The question is which of 11 crystals that contain tungsten reaches a density of states near the Fermi level of 0.284 states/eV per atom within 0.030 states/eV per atom. Each candidate gets its own LDA calculation in VASP. Below are the candidates with their known mean atomic mass.

<table>
<tr><th>candidate</th><th>mean atomic mass (u)</th></tr>
<tr><td>Ta3Ru5W2 (P4/mmm)</td><td>142</td></tr>
<tr><td>Sr2NbWO6 (P4/m)</td><td>55</td></tr>
<tr><td>WB (I4_1/amd)</td><td>97</td></tr>
<tr><td>VW3 (Fm-3m)</td><td>151</td></tr>
<tr><td>Ta2W (CdI2 type)</td><td>182</td></tr>
<tr><td>Nb2W2Mo (I4/mmm)</td><td>130</td></tr>
<tr><td>NaWO2 (R-3m)</td><td>60</td></tr>
<tr><td>ZrWSi (Ima2)</td><td>101</td></tr>
<tr><td>WMoN2 (P6_3/mmc)</td><td>77</td></tr>
<tr><td>ZrZn6W (P4/mmm)</td><td>83</td></tr>
<tr><td>TaW2Mo2 (I4/mmm)</td><td>148</td></tr>
</table>

For crystals that contain tungsten, earlier results suggest that the density of states near the Fermi level is mostly higher when the mean atomic mass is higher. I pick the next candidate with this in mind.

For TaW2Mo2, the first candidate, I get 0.389 states/eV per atom.

Too high, so I move to a lower mean atomic mass and pick Nb2W2Mo (130 u). The result is 0.530 states/eV per atom.

Against the rule of thumb, Nb2W2Mo takes the value further from the target. So the mean atomic mass is not the only factor, and the search continues. To bring the value down I go to a lower mean atomic mass: WB at 97 u gives 0.299 states/eV per atom.

So this is the one, found after three runs.